Finding the biaxial strain in the (001) plane that gives Ge7Sn (Pmm2) a target mean nearest-neighbour distance

Search for Ge7Sn (Pmm2): at what biaxial strain in the (001) plane is the mean nearest-neighbour distance equal to 2.4976 Å, within 0.0020 Å? Each run is a PBE calculation in GPAW. Runs are available only at -1.6, -0.8, 0, +0.8 and +1.6 %.

The first run is at −0.8 %. It gives 2.5067 Å. Current value: too high. It is known that stretching a crystal usually moves its atoms apart. That points to −1.6 %, which gives 2.4962 Å.

This is within the tolerance. The search ends. An interpolation between the runs puts exactly 2.4976 Å at about −1.493 %.